# Finding the biaxial strain in the (001) plane that gives CsLiH4SO5 (Cm) the right strain normal to the plane

Calculations with PBE in VASP are used to track down the biaxial strain in the (001) plane at which the strain normal to the plane of CsLiH4SO5 (Cm) comes to 1.424 %, allowing a margin of 0.300 %. Because runs can only be performed at -3, -1.5, +1.5 and +3 %, the question comes down to choosing among these settings.

At -3 %, the opening run comes out at 3.087 %.

So far the result is too high. Physics offers a guide here: a crystal that is stretched in a plane usually gets thinner across it. Following that hint, the next run uses +1.5 % and yields -1.294 %.

On a linear estimate, the target lies at about -1.3 %. The nearest setting that can be used is -1.5 %, and it gives 1.402 %.

That is within the tolerance, so the search ends there, after three runs.